We look for a crystal among 15 crystals of space group Cmce whose formation energy is -0.71 eV/atom, to within 0.10 eV/atom. Each candidate is calculated separately with MACE-MPA-0, using MACE 0.3.16. Earlier calculations already give the mean nearest-neighbour distance for every candidate. These values are collected in the following table.

| candidate | mean nearest-neighbour distance (Å) |
|---|---|
| YBi2 | 3.20 |
| Na2LiGaAs2 | 2.74 |
| Ag2S | 2.59 |
| LaSO | 2.30 |
| MgHfO3 | 2.08 |
| Ca2RhO4 | 2.09 |
| Ag2Te | 2.92 |
| RuGe2 | 2.57 |
| Ca2RuO4 | 2.08 |
| K2SnTe3 | 3.07 |
| PtGe2 | 2.60 |
| Sr2Tl2CuO6 | 2.12 |
| LaSn2 | 3.16 |
| LaTeO | 2.57 |
| CoGe2 | 2.47 |

Among crystals of space group Cmce, a larger mean nearest-neighbour distance mostly goes with a higher formation energy, as earlier results show. We use this to choose which candidate to calculate.

The first candidate is LaSO. Its formation energy comes out as -2.75 eV/atom. We are below the target and go to a larger mean nearest-neighbour distance: the calculation for K2SnTe3, with a mean nearest-neighbour distance of 3.07 Å, yields -0.72 eV/atom. This crystal is therefore the one we were looking for, and the search ends after two runs.